Target: a Young's modulus of 264.7 GPa, within 9.0 GPa. Candidates: 9 crystals that contain barium. Each is calculated in turn with WC in SIESTA.

Below is the mean nearest-neighbour distance for each candidate, as found in earlier calculations.

```
candidate                  mean nearest-neighbour distance (Å)
BaPbF6 (R-3m)                                             2.20
BaLi2Se2 (I4/mmm)                                         2.74
BaSrHf2O6 (Fm-3m)                                         2.24
BaSrTiSnO6 (F-43m)                                        2.15
BaCa2PbSe (P4/mmm)                                        3.03
BaNbO3 (cubic perovskite)                                 2.21
Ba2ZrSnO6 (Fm-3m)                                         2.26
BaSrO2 (P-6m2)                                            2.61
BaS2 (C2/c)                                               2.48
```

Among crystals that contain barium, a larger mean nearest-neighbour distance has mostly gone with a lower Young's modulus in earlier results. The choice follows this trend.

1. Ba2ZrSnO6 comes first. Its Young's modulus is 238.3 GPa.
2. Too low. Next comes BaPbF6, with a smaller mean nearest-neighbour distance of 2.20 Å. Result: 56.3 GPa.
3. BaPbF6 goes against the rule of thumb: its result lies further from the target. The mean nearest-neighbour distance alone does not decide. The search goes on. Since the value is too low, BaSrTiSnO6 is tried next for its smaller mean nearest-neighbour distance of 2.15 Å. It gives 261.8 GPa.

That matches 264.7 GPa within the tolerance. The search stops after three runs.